The aim is to find the share of Se replaced by Te for which SrSe (rock salt) has a mean nearest-neighbour distance of 3.256 Å, with a tolerance of 0.010 Å. Each run is a calculation with PBEsol in VASP 6.6.1. Keep in mind that runs exist for 0, 25, 50, 75 and 100 % only.

A first calculation at 100 % yields 3.307 Å. The first run was made at an extreme setting, and the result was above the target. Only one side of the range is left to try. With 75 % the value is 3.262 Å. This meets the target within the tolerance. In total the search took two runs.